**Selecting from crystals of four elements by their band gaps**

This section searches 12 crystals of four elements for a crystal with a band gap of 4.0 eV, to within 0.2 eV. Each candidate in turn is calculated in the unnamed code with r2SCAN+D3(BJ)-ATM.

Earlier calculations give the formation energy of each candidate, as listed in the following table.

```
candidate   structure  formation energy (eV/atom)
Y2InCu3O6        C2/m                     -2.1613
ZnAlNO         Pca2_1                     -1.7058
HfSn2Se3S3       P3m1                     -0.9052
SbI3Cl5F3          P1                     -1.0587
TaReTeS3         P3m1                     -0.7135
Hf2SiGeO8       I-4m2                     -3.1529
AlGaInP3         P3m1                     -0.5076
ScHfTaO6       P4_2nm                     -3.5860
Sc2TaNbO8        Cmmm                     -3.3931
HfTiV2O8         Imm2                     -3.0477
LaTaSi2O8       I-4m2                     -3.1080
NaMgBO3          C2/c                     -2.6504
```

Within crystals of four elements, earlier results show the band gap mostly falling as the formation energy rises, so that a higher formation energy points to a smaller band gap. This guides the selection.

The search starts with AlGaInP3. Its band gap is 1.6 eV.

With the last value too low, Y2InCu3O6 is taken next, as its formation energy (-2.1613 eV/atom) is lower. The calculation yields 2.2 eV.

The result lies below the target. The next candidate therefore has a lower formation energy, namely Sc2TaNbO8 at -3.3931 eV/atom, and gives 2.7 eV.

Below the target as it is, this result calls for a crystal with a lower formation energy. The choice falls on ScHfTaO6, with -3.5860 eV/atom, which gives 4.0 eV.

The crystal sought is therefore this one, found within the tolerance of the target after four runs.